The density of SiGe7Sn4 (P3m1) as a function of biaxial strain in the (0001) plane

For SiGe7Sn4 (P3m1), which biaxial strain in the (0001) plane brings the density to 5.457 g/cm³, give or take 0.010 g/cm³? We find out by running PET-OMAD-S in UPET 0.3.1. Calculations can be done at -1.6, -0.8, 0, +0.8 and +1.6 % and at no other settings.

A first run at +0.8 % comes out at 5.271 g/cm³.

The current value is too low. From physics, stretching a crystal usually lowers its density, so the search moves on to 0 %. The result is 5.332 g/cm³.

From a linear estimate, the target should lie near -1.64 %. The closest setting available is -1.6 %, giving 5.452 g/cm³.

This is within the tolerance, and no further runs are needed.